Identifying a crystal with a given density among crystals of space group R-3m that contain arsenic

Objective: one of 14 crystals of space group R-3m that contain arsenic with a density of 3.7 g/cm³, to within 0.1 g/cm³. Method: LDA in CP2K, one candidate per run.

The following table lists the known mean atomic mass of each candidate.

| candidate | mean atomic mass (u) |
|---|---|
| AsP3 | 42 |
| GaAs | 72 |
| Ca2AsI | 70 |
| CdSnAs2 | 95 |
| GaAlAs2 | 62 |
| As8Te9 | 103 |
| In4BSb4As | 103 |
| Cd6As3P | 93 |
| B6As | 20 |
| AgAsSe2 | 85 |
| GaIn4Sb4As | 109 |
| Mg6As3P | 40 |
| AlAs | 51 |
| Hg6As3P | 146 |

Candidates are ordered using a trend found earlier for crystals of space group R-3m that contain arsenic, in which a higher mean atomic mass mostly goes with a higher density. The search starts with CdSnAs2: 7.3 g/cm³. The next candidate, Mg6As3P, has a lower mean atomic mass of 40 u, chosen because the last result was too high. Its result is 2.9 g/cm³. Linear estimate: mean atomic mass of about 50 u. Among the remaining candidates, AlAs (51 u) is nearest and yields 3.7 g/cm³. With this result, the crystal matching the target of 3.7 g/cm³ is found.